Locating a target shear modulus among crystals of space group Imm2 that contain molybdenum

Which of 14 crystals of space group Imm2 that contain molybdenum has a shear modulus of 56.18 GPa, within 3.00 GPa? The shear modulus is calculated with PET-OMAD-S in UPET for one candidate at a time. From earlier calculations, the formation energies of the candidates are as follows.

| candidate | formation energy (eV/atom) |
|---|---|
| TiTa2Al8Mo | -0.269 |
| Ti2MoCN2 | -1.210 |
| Ti2RuMoN2 | -0.871 |
| HfMoAs2 | -0.662 |
| NbMo | -0.082 |
| Ti2WMoCN | -0.721 |
| Ti3MoN2 | -1.248 |
| ZrHfW2Mo2 | -0.145 |
| TiMo3CN | -0.518 |
| NbW2Mo | -0.043 |
| TaWMo2Si4Ge4 | -0.336 |
| Ti2VMoN2 | -1.111 |
| TiNbMo2 | -0.135 |
| TiRuMo2C2 | -0.196 |

For crystals of space group Imm2 that contain molybdenum, previous results indicate that the shear modulus is mostly lower where the formation energy is higher. The search uses this to select candidates.

For TiTa2Al8Mo, the first candidate, the calculated shear modulus is 65.02 GPa. The value exceeds the target, so the search moves to a higher formation energy, taking TiNbMo2 (-0.135 eV/atom). Its result is 57.59 GPa. It is thus the crystal that was looked for.